## Finding the biaxial strain in the (111) plane that gives CuBr (zinc blende) a chosen density

Calculations with PBE, run in Quantum ESPRESSO, can tell us at which biaxial strain in the (111) plane the density of CuBr (zinc blende) comes to 4.98 g/cm³, within a tolerance of 0.01 g/cm³. Only the following settings can be computed: -1, 0, +1 and +2 %.

We begin at 0 %, which gives 5.08 g/cm³.

With the current result too high, physics offers a clear hint: stretching a crystal usually lowers its density. Following that hint, the search moves to +2 %, which gives 4.98 g/cm³. This is close enough to the target of 4.98 g/cm³, so the search stops after two runs.